Band gap across crystals that contain aluminium: searching for a target value

The question is which of 10 crystals that contain aluminium has a band gap of 0.932 eV, within 0.200 eV. The band gap is calculated with MS2 in VASP, one candidate at a time. Before these calculations, the structures had been relaxed with a different method, PBE.

Here are the candidates with their mean atomic mass, which is known beforehand.

| candidate | structure | mean atomic mass (u) |
|---|---|---|
| LuAlO3 | R32 | 50 |
| Lu4Al3GaO12 | R3 | 52 |
| AlGaIn2As4 | Cm | 78 |
| Zr4AlCdC2 | P-6m2 | 66 |
| AlNi2Sb | P4mm | 67 |
| AlCu2Ag | Cmmm | 65 |
| La2LuAlO6 | P4/mmm | 58 |
| AlGa4N5 | I-4m2 | 38 |
| AlInAsP | Pm | 62 |
| TaAlO4 | P2/c | 45 |

Among crystals that contain aluminium, a higher mean atomic mass has mostly gone together with a smaller band gap in earlier results, and we can use that to pick candidates.

1. First up is AlNi2Sb, with a band gap of 0.000 eV.
2. That is too low, so the next candidate should have a lower mean atomic mass: AlInAsP, with 62 u. It gives 1.233 eV.
3. A straight line through the last two results puts the target at a mean atomic mass of about 63 u. Of the remaining candidates, AlCu2Ag comes nearest (65 u), and it gives 0.000 eV.

Here is where things stand after three runs: no match. The rule we searched by, together with what the runs gave, puts the mean atomic mass of the wanted crystal somewhere from 62 u to 65 u. None of the remaining untried candidates sits in that range. Of everything computed, AlInAsP came nearest, with 1.233 eV.